Question: which of these 14 crystals that contain oxygen reaches a band gap of 6.7 eV, within 0.2 eV? I answer it by calculating candidates one by one with r2SCAN+rVV10 in the unnamed plane-wave code. Known in advance is the mean atomic mass of each candidate, as follows.

```
candidate         structure  mean atomic mass (u)
SiO2                  I-42d                  20.0
ZnWO4                  P2/c                  52.2
SiO2                   C2/c                  20.0
ScOF                 P2_1/c                  26.7
BiVO4                I4_1/a                  54.0
SrO             zinc blende                  51.8
MgO                P6_3/mmc                  20.2
SnO2               P4_2/mnm                  50.2
BaZrO3     cubic perovskite                  55.3
BaTiO3                 P4mm                  46.6
Nb2O5                  C2/m                  38.0
PbZrO3                 Amm2                  69.3
LaTiO2N                Imma                  46.6
SrO2                 I4/mmm                  39.9
```

Earlier results for crystals that contain oxygen show that those with a higher mean atomic mass mostly have a smaller band gap. I use this to choose the next candidate. For ScOF, my first candidate, I obtain 5.0 eV. Since that falls short, I pick SiO2 (I-42d), with the lower mean atomic mass of 20.0 u. Its result is 6.6 eV. The result for SiO2 (I-42d), 6.6 eV, reaches the target of 6.7 eV after two runs in total.